For BaGeO3 (P2_12_12_1), we look for the share of Ge replaced by Si at which the lattice parameter c comes to 12.6724 Å, allowing a deviation of 0.0200 Å. Each run uses rigid-ion Morse in LAMMPS 22 Jul 2025. Calculations are available only at the following settings: 0, 25, 50, 75 and 100 %.

Starting at 0 %, the calculation yields 12.8156 Å. Here the first result is too high, and it came from an extreme setting. That leaves settings on one side only. Taking 25 % next, we obtain 12.7469 Å. Fitting a straight line to the last two results puts the target at roughly 52 %. Running at 50 %, the nearest setting, gives 12.6648 Å. This is within the tolerance, so the search ends.